## Crystals of space group P3m1 that contain oxygen screened by effective electron mass

Our candidates are 12 crystals of space group P3m1 that contain oxygen. The goal is an effective electron mass of 0.87 mₑ, within 0.05 mₑ. Each calculation uses PBEsol in VASP and covers one crystal. We already know the minimum direct gap of each candidate from earlier calculations:

```
candidate   minimum direct gap (eV)
YSc3Al2O9                      3.15
MgCd3Sn4O8                     0.94
Mg3CdO4                        1.17
MgZn7O8                        0.86
WMoTeO9                        1.57
ScBiO3                         1.34
LaYSc2O6                       3.38
La3AlO6                        2.83
Hf2Ge3SnO9                     3.16
LaLu3O6                        4.02
CaZn2CdO4                      0.82
LaY2ScO6                       3.78
```

Earlier results for crystals of space group P3m1 that contain oxygen show that those with a larger minimum direct gap mostly have a larger effective electron mass. We use this to guide the choice.

We begin with La3AlO6 and get 0.65 mₑ. Too low. The next candidate should have a larger minimum direct gap. We choose LaYSc2O6, whose minimum direct gap is 3.38 eV, and get 1.50 mₑ. Using a straight line through the last two results, we aim for a minimum direct gap near 2.97 eV. The best match left is YSc3Al2O9, at 3.15 eV. It gives 1.24 mₑ. After three runs, the search stops here without a match. The results so far, read together with the rule that guided the search, put the wanted minimum direct gap between 2.83 eV and 3.15 eV. None of the untried candidates falls in that range. The closest result was for La3AlO6, at 0.65 mₑ.